It was to be determined which of 12 crystals of space group P4/mmm has a density of states near the Fermi level of 0.980 states/eV per atom within 0.020 states/eV per atom. Candidates were calculated one after the other using Quantum ESPRESSO at the r2SCAN level. The crystal structures had been relaxed beforehand with PBE. For all candidates, the mean atomic mass was known beforehand. The values are given below.

| candidate | mean atomic mass (u) |
|---|---|
| RhRe | 144.56 |
| TiPdSi2 | 52.61 |
| ReWO6 | 58.26 |
| TiCo6W | 73.16 |
| TiPtSi2 | 74.78 |
| K2FeCuH6 | 20.36 |
| FeSi2 | 37.34 |
| VAl | 38.96 |
| TaNbCo6 | 78.43 |
| TiNiSi2 | 40.68 |
| MnAl | 40.96 |
| TaNb2Ru3 | 111.66 |

For crystals of space group P4/mmm, it was found earlier that the density of states near the Fermi level is mostly higher where the mean atomic mass is higher. This trend is used in selecting candidates. For TiNiSi2, calculated first, the result was 0.437 states/eV per atom. Since the last result was too low, a candidate with a higher mean atomic mass was taken. For TaNb2Ru3 (111.66 u), 0.989 states/eV per atom was obtained. This crystal is therefore the one that was sought, and the search is ended.